### Screening crystals with the zinc-blende structure by volume per atom

Target: volume per atom of 15.4 Å³, tolerance 0.6 Å³, among 9 crystals with the zinc-blende structure. Volume per atom is computed per candidate, using r2SCAN in VASP 6.6.1.

Available beforehand: mean atomic mass for every candidate.

```json
[
  {"candidate": "FeSi", "mean atomic mass (u)": 42.0},
  {"candidate": "RbBr", "mean atomic mass (u)": 82.7},
  {"candidate": "BeTe", "mean atomic mass (u)": 68.3},
  {"candidate": "TiB", "mean atomic mass (u)": 29.3},
  {"candidate": "BeS", "mean atomic mass (u)": 20.5},
  {"candidate": "BeSe", "mean atomic mass (u)": 44.0},
  {"candidate": "AuW", "mean atomic mass (u)": 190.4},
  {"candidate": "NbSb", "mean atomic mass (u)": 107.3},
  {"candidate": "GaGe", "mean atomic mass (u)": 71.2}
]
```

Among crystals with the zinc-blende structure, earlier results link a higher mean atomic mass to a larger volume per atom in most cases. The search uses this to pick the next candidate.

Starting point BeS, result 14.5 Å³.

Result too low. Next candidate FeSi, mean atomic mass 42.0 u, higher than before. Result 18.9 Å³.

Straight-line estimate for mean atomic mass: 24.9 u. Of the remaining crystals, TiB (29.3 u) comes closest. Result 15.2 Å³.

This crystal meets the target within tolerance. The search stops here.